**Searching among crystals of space group P-6m2 for a prescribed mean nearest-neighbour distance**

Which of 11 crystals of space group P-6m2 has a mean nearest-neighbour distance of 1.84 Å, within 0.02 Å? Calculations with PBE+D3(BJ) in Quantum ESPRESSO answer this, one candidate at a time. What is known in advance is the mean atomic mass of each candidate, set out below.

```
candidate    mean atomic mass (u)
Cu2AsCl                      59.4
AlB3As4                      44.9
Al4B4AsP3N4                  23.4
In2CdSiO6                    46.6
CdSiN2                       42.1
AlB2P3                       23.6
AlGa3B4P4N4                  28.7
GaInO2                       54.1
Al6PN5                       21.9
GaTlTeSe                    120.2
B6PN5                        13.8
```

Previous calculations on crystals of space group P-6m2 indicate that the mean nearest-neighbour distance is mostly larger where the mean atomic mass is higher. This relation, limited to crystals of space group P-6m2, is used to choose the next candidate. We begin with GaTlTeSe, for which the calculation gives 2.69 Å. The value is above the target, and the next candidate is therefore CdSiN2, whose mean atomic mass of 42.1 u is lower. Its result is 1.95 Å. A linear estimate through the last two points gives a mean atomic mass of about 30.5 u for the target. The remaining candidate closest to this is AlGa3B4P4N4, with 28.7 u, and the calculation gives 1.83 Å. This meets the target 1.84 Å within the tolerance, and the search among the crystals concludes after three runs.